The question is which pressure gives ZrGeO3 (I4/m) a density of 4.474 g/cm³, allowing a deviation of 0.020 g/cm³. I answer it with VASP 6.6.1, at the rev-vdW-DF2 level. The available settings are limited to 0, 0.5, 1 and 1.5 GPa. No other settings can be run.

The first run, at 0 GPa, gives 4.411 g/cm³.
Because pressure raises the density, a value that is too low tells me which side to search. I choose 1 GPa and obtain 4.600 g/cm³.
On a straight line through the last two runs the target lies at about 0.33 GPa, so I go to 0.5 GPa, the nearest setting on offer. It gives 4.513 g/cm³.
I end the search without a match. Between 0 GPa and 0.5 GPa, two neighbouring settings, the result passes 4.474 g/cm³, yet both fall outside the tolerance. Of the two, 0.5 GPa comes closest with 4.513 g/cm³. Interpolating linearly, I place the target at about 0.31 GPa.